## Locating the biaxial strain in the (11-20) plane that yields the required minimum direct gap in Cs4PbCl6 (R-3c)

To find the biaxial strain in the (11-20) plane giving Cs4PbCl6 (R-3c) a minimum direct gap of 4.239 eV (tolerance 0.007 eV), a series of PBE calculations was carried out in VASP 6.6.1. Runs can be carried out at -2.4, -1.6, -0.8 and 0 %, and nowhere in between.

The first run, at 0 %, gives 4.293 eV. With the first result too high at an end of the range, only one side of the settings was left to try. Setting -0.8 % came next and yielded 4.259 eV. The last two runs, joined by a straight line, reach the target at approximately -1.27 %. The next run is therefore at -1.6 %, which gives 4.222 eV. Neither -1.6 % nor -0.8 % gives a result within the tolerance, although the target, 4.239 eV, lies between them. The closer of the pair is -1.6 %, at 4.222 eV. Interpolating linearly between them gives an estimate of about -1.23 %.